Tuning the volume per atom of InAs (zinc blende) by strain along [110] under uniaxial stress

This section locates, by LDA calculations in GPAW, the strain along [110] under uniaxial stress for which the volume per atom of InAs (zinc blende) equals 27.47 Å³ within 0.01 Å³. Calculations are available only at 0, +0.8, +1.6 and +2.4 %.

A first run at 0 % returns 27.20 Å³.

The value so far is too low. Since stretching a crystal usually gives it more volume, the next run used +0.8 %, which gave 27.29 Å³.

A straight line through the two most recent points meets the target near +2.40 %. The run at +2.4 %, the nearest possible setting, yields 27.47 Å³.

With this, the search for 27.47 Å³ is complete after three runs.